**Finding a target electron affinity among films that contain aluminium**

To find a crystal with an electron affinity of 3.30 eV, within 0.10 eV, candidates from a set of 13 films that contain aluminium are calculated one by one. The calculations use PBE0@PBE in GPAW. The geometries were not relaxed with the method used for the values here, but with r2SCAN. For each candidate, the band gap is already known from previous calculations. These values are listed below.

| candidate | crystal structure | film | band gap (eV) |
|---|---|---|---|
| AlGa4InN6(010) | Cm | 4.9 Å | 3.1 |
| Al4As3P(010) | Cm | 4.0 Å | 3.5 |
| Al2GaInN4(100) | I-4 | 4.5 Å | 2.5 |
| Al2GaAs3(11-20) | P3m1 | 6.0 Å | 1.6 |
| Al4SbAs2P(11-20) | P3m1 | 10.2 Å | 2.3 |
| Ga3AlAs4(11-20) | P3m1 | 4.0 Å | 3.3 |
| AlGaIn4N6(010) | Cm | 10.2 Å | 2.3 |
| Al2InN3(110) | Cmc2_1 | 14.7 Å | 3.5 |
| Al2SbAs(11-20) | R3m | 10.5 Å | 1.8 |
| Cs3AlF6(110) | Fm-3m | 13.0 Å | 7.7 |
| Al2Si2O7(001) | C2/c | 13.2 Å | 7.2 |
| Ga3AlN4(010) | Cm | 4.7 Å | 3.4 |
| AlGaInN3(100) | P2_1 | 9.8 Å | 3.2 |

Among films that contain aluminium, earlier results suggest that the electron affinity mostly falls as the band gap rises. The search uses this to choose the next candidate.

1. AlGa4InN6(010) is calculated first, with a result of 3.78 eV.
2. The last result is too high, so a crystal with a larger band gap is next: Al2InN3(110), whose band gap is 3.5 eV. It gives 3.07 eV.
3. A linear estimate from the last two results places the target near a band gap of 3.4 eV. The closest remaining candidate is Ga3AlN4(010), at 3.4 eV. It gives 3.33 eV.

It matches the target of 3.30 eV, so the search ends here.